## Control of the strain along [0001] under uniaxial stress to set the maximum zone-centre phonon frequency without LO shift of TiSiC2 (P3m1)

At which strain along [0001] under uniaxial stress does TiSiC2 (P3m1) attain a maximum zone-centre phonon frequency without LO shift of 799.48 cm⁻¹ (tolerance 1.00 cm⁻¹)? This is addressed with PBE calculations performed in the unnamed code. Calculations are available only at the following settings: -3, -2, -1 and 0 %.

Starting at 0 %, the calculation returns 790.70 cm⁻¹. An extreme setting was tried first. Its result was too low, which leaves only the settings on one side of it. Of these, -2 % is run next and gives 805.77 cm⁻¹. Taking the last two results as linear gives about -1.2 % for the target. The nearest available setting is -1 %, with 798.81 cm⁻¹. This lies within the tolerance, and the search ends.